An isotopically pure lattice thermal conductivity at 300 K target and a screen of crystals that contain antimony

To find a crystal among 14 crystals that contain antimony with an isotopically pure lattice thermal conductivity at 300 K of 15.31 W/(m K) (within 2.00 W/(m K)), I calculated candidates one at a time using PBEsol in VASP. Below is the mean atomic mass of each candidate, which is known in advance.

| candidate | mean atomic mass (u) |
|---|---|
| GaAlSb2 (R3m) | 85.06 |
| NaSbN2 (R-3m) | 43.19 |
| LiMgSb (P6_3mc) | 51.00 |
| Zn2SiGeSb4 (I-4) | 89.81 |
| Al2GaIn2Sb5 (R3m) | 96.21 |
| Al2BSbP2 (P3m1) | 41.41 |
| Ba2AgSb (Heusler) | 126.07 |
| GaInSb2 (P-4m2) | 107.02 |
| InAlSb2 (R3m) | 96.33 |
| In3Sb2As (Imm2) | 110.48 |
| Al5GaSb6 (P-4m2) | 77.93 |
| GaB2SbAs2 (I-4m2) | 60.49 |
| AlInSbP (Pmm2) | 73.63 |
| Ga3Sb2P (Imm2) | 80.61 |

Earlier results for crystals that contain antimony show that those with a higher mean atomic mass mostly have a lower isotopically pure lattice thermal conductivity at 300 K, which helps guide the choice. I began with Ba2AgSb and got an isotopically pure lattice thermal conductivity at 300 K of 1.02 W/(m K). With the last result too low, GaInSb2 follows (mean atomic mass 107.02 u, which is lower), and it gives 12.26 W/(m K). A straight line through the last two results puts the target at a mean atomic mass of about 101.85 u. Of those left, InAlSb2 comes nearest (96.33 u), and it gives 13.44 W/(m K). With that, the search is over, since this crystal meets the target within tolerance.